# A target elastic constant C11 among crystals of space group P-3m1

I searched 10 crystals of space group P-3m1 for an elastic constant C11 of 27 GPa, allowing 2 GPa either way, calculating one candidate at a time with PBE+D3(BJ) in the unnamed plane-wave code.

From earlier calculations I already have the mean nearest-neighbour distance of every candidate. They are listed here:

```
candidate   mean nearest-neighbour distance (Å)
HfSnSe4                                  2.6964
HfTiSe4                                  2.6082
Zr2Hf3Se10                               2.6758
CaPb3I8                                  3.1745
Bi3Te2Se                                 3.0347
Zr2Se3S                                  2.6578
Nb2SnS6                                  2.5034
Hf3Se2S4                                 2.5836
Ge3Se2S4                                 2.4681
Hf2Se3S                                  2.6175
```

I chose candidates using a trend from earlier results for crystals of space group P-3m1. Within this group, a larger mean nearest-neighbour distance is mostly accompanied by a lower elastic constant C11. First I calculated Ge3Se2S4 and got 135 GPa. The value lies above the target, so I went on to CaPb3I8, whose mean nearest-neighbour distance is larger (3.1745 Å). It gave 28 GPa. Since this result is within the tolerance, I stopped here. This is the crystal the search was for.